### Crystals that contain selenium: locating a crystal by its minimum direct gap

Calculations with HSE06+D3(BJ) in VASP, done one candidate at a time, were used to find which of 15 crystals that contain selenium has a minimum direct gap of 2.5 eV, within 0.1 eV. The structures had been relaxed with r2SCAN beforehand. The table lists the candidates and their mean atomic mass, which is known in advance.

| candidate | structure | mean atomic mass (u) |
|---|---|---|
| Zn3Hg5Se4S4 | Cm | 102.7 |
| CdHgSeS | R3m | 106.0 |
| MgHgSe2 | P3m1 | 95.7 |
| Cd4TeSeS2 | P3m1 | 90.0 |
| Zn3Cd5Se4S4 | Cm | 75.1 |
| Zn5TeSeS3 | Imm2 | 63.0 |
| Cd4Hg2Se5S | P3m1 | 106.5 |
| Cd5TeSeS3 | Imm2 | 86.5 |
| Na4SeSO8 | F222 | 23.6 |
| ZnSe | wurtzite | 72.2 |
| ZnSe | zinc blende | 72.2 |
| Mg4TeSeS2 | P3m1 | 46.0 |
| ZnHgTeSe | P3m1 | 118.1 |
| Zn4TeSeS2 | P3m1 | 66.5 |
| Mg5Zn3Se4S4 | Cm | 47.6 |

Among crystals that contain selenium, a higher mean atomic mass has mostly gone with a smaller minimum direct gap in earlier results, so the search uses that.

Starting with MgHgSe2, the minimum direct gap comes out as 1.2 eV. Since the value is too low, a lower mean atomic mass is needed. ZnSe (wurtzite), with 72.2 u, gives 2.5 eV. This crystal meets the target within the tolerance. Total: two runs.